### Matching a target transverse speed of sound within a set of crystals that contain lead

Which of 10 crystals that contain lead has a transverse speed of sound of 1.653 km/s, within 0.080 km/s? The transverse speed of sound is calculated with SevenNet-0 in SevenNet for one candidate at a time.

The mean atomic mass of each candidate is already known:

```
candidate   structure  mean atomic mass (u)
CaPbB4C4         I422                  33.9
SiPbB2O6          R-3                  35.3
Pb3BPO3      P6_3/mmc                  88.9
Co3PbC          Pm-3m                  79.2
SrHf2PbO6        Amm2                  74.8
BaGe2PbO6      P4/mmm                  58.6
Pb3SeS2         P-3m1                 127.4
PtPb2            P31m                 203.2
Zn2PbTe2Se         Cm                 112.0
SrPbO3           Imma                  68.6
```

The choice relies on earlier results for crystals that contain lead: where the mean atomic mass is higher, the transverse speed of sound is mostly lower. The search begins with SrPbO3, which gives 2.388 km/s. A candidate with a higher mean atomic mass should bring the value down. The next one is Pb3SeS2, whose mean atomic mass is 127.4 u, and it gives 1.694 km/s. This crystal satisfies the search for 1.653 km/s. Total: two runs.